Tuning the density of Sb2TeSeS (R3m) by biaxial strain in the (0001) plane

Using VASP with PBE+D3(BJ), we searched for the biaxial strain in the (0001) plane that brought the density of Sb2TeSeS (R3m) to 6.049 g/cm³, within a tolerance of 0.007 g/cm³. Only the settings -2.25, -1.5, -0.75 and 0 % were available for the calculations.

The search began at 0 %, which gave 5.965 g/cm³. The next step followed from the fact that stretching a crystal usually lowers its density. Given that the value so far was too low, -0.75 % was evaluated and produced 6.008 g/cm³.

Drawing a straight line through the last two points gave an estimate of about -1.47 %. The nearest available setting was -1.5 %, which gave 6.052 g/cm³. This value fell within the tolerance, so the search was concluded after three runs.